### Finding the pressure that gives ZnSn3O4 (R3m) the desired lattice parameter c

The search described below seeks the pressure at which ZnSn3O4 (R3m) has a lattice parameter c of 33.20 Å, within 0.02 Å, with every run done with rev-vdW-DF2 in VASP. Runs are available at 0, 0.5, 1 and 2 GPa and at no other settings, which means the setting in question can only be one of these.

Starting at 0 GPa, the calculation gives 33.65 Å. It is known that pressure usually shortens the lattice parameters. With the current value too high, this pointed the search toward 0.5 GPa, and the run there gave 33.51 Å.

From a straight line through the last two runs, the target should be reached at about 1.61 GPa. The next run is therefore made at 2 GPa, the nearest setting available, and gives 33.20 Å. That is close enough to 33.20 Å to fall within the tolerance, and no further runs were needed.